# Search among crystals of two elements by density

This section searches 11 crystals of two elements for one with a density of 5.1 g/cm³, within 0.4 g/cm³, calculating one candidate at a time with PBEsol in VASP 6.6.1. Known values of mean atomic mass for all candidates:

| candidate | structure | mean atomic mass (u) |
|---|---|---|
| NiAg | P4/mmm | 83 |
| CaC2 | C2/c | 21 |
| ZnCd | CsCl type | 89 |
| NaPb3 | P4/mmm | 161 |
| AlGa | R-3m | 48 |
| Mg3Ag | P6_3/mmc | 45 |
| CdPb2 | I4/mmm | 176 |
| Co3Ir | Cu3Au type | 92 |
| PtSi4 | Ccce | 61 |
| Ti2W5 | C2/m | 145 |
| FeCo2 | C2/m | 58 |

Guiding the choice is a trend seen in earlier results for crystals of two elements: a higher mean atomic mass mostly goes with a higher density.

For NiAg, the first candidate, the result is 10.3 g/cm³.

The next candidate, CaC2, has a lower mean atomic mass (21 u), as the last result was too high. It gives 2.3 g/cm³.

According to a straight line through the last two results, the target corresponds to a mean atomic mass near 43 u. Mg3Ag, whose mean atomic mass of 45 u is closest among those left, yields 3.8 g/cm³.

The last two results, joined by a straight line, point to a mean atomic mass of about 66 u. Taking PtSi4 (61 u), the closest remaining, gives 6.8 g/cm³.

Next is AlGa, with a mean atomic mass of 48 u, closest among the remaining candidates to the estimate of 52 u from a straight line through the last two results. It gives 4.8 g/cm³.

This is the crystal that was looked for, and the search ends here.